Among 11 crystals that contain selenium, one with a band gap of 3.702 eV within 0.050 eV is searched for. Each candidate is calculated in turn with PBE0@PBE using GPAW 26.7.0. Prior to these calculations, the structures had been relaxed with PBEsol. Known values of the mean atomic mass for all candidates are as follows.

| candidate | mean atomic mass (u) |
|---|---|
| Mg2Cd4Te5Se (Pmm2) | 101.3 |
| Al2CdSe4 (I-4) | 68.9 |
| Al2Se3 (Cc) | 58.2 |
| Zn4Te3Se (P-43m) | 90.4 |
| TaPSe2O2 (Pm) | 67.0 |
| Cd3Se2S (I-4m2) | 87.9 |
| K8Te3Se (Pm-3m) | 64.5 |
| ZnCdSe2 (P3m1) | 83.9 |
| MgCd2Se3 (Imm2) | 81.0 |
| Mg4Te2SeS (Aem2) | 57.9 |
| Zn4Te2SeS (Pm) | 78.5 |

Earlier results for crystals that contain selenium show that those with a higher mean atomic mass mostly have a smaller band gap. This is used to guide the choice of candidates.

1. A band gap of 2.586 eV is obtained for Mg2Cd4Te5Se, the first candidate.
2. This is too low, so a crystal with a lower mean atomic mass is taken next: Al2CdSe4, with 68.9 u. It gives 3.681 eV.

The crystal sought is thus identified after two runs.